## Control of band gap in ZrHfTi2O8 (I-4) by biaxial strain in the (001) plane

In this example, runs with GLLB-SC in GPAW are made at different settings of biaxial strain in the (001) plane until the band gap of ZrHfTi2O8 (I-4) lies within 0.01 eV of 5.44 eV. The structures used here come from an earlier relaxation with PBE. Calculations are available only at the following settings: 0, +0.5, +1 and +1.5 %.

We begin at 0 %, which yields 5.48 eV. An extreme setting was used first, and the value it produced is above the target. Because no setting lies further out, the search proceeds inward to +1 %, which gives 5.40 eV. From a linear estimate based on the last two runs, the target should be reached at roughly +0.50 %. The nearest available setting is +0.5 %, so the next run is made there. It gives 5.44 eV. The result lies within the tolerance of the target value, and the search stops after three runs.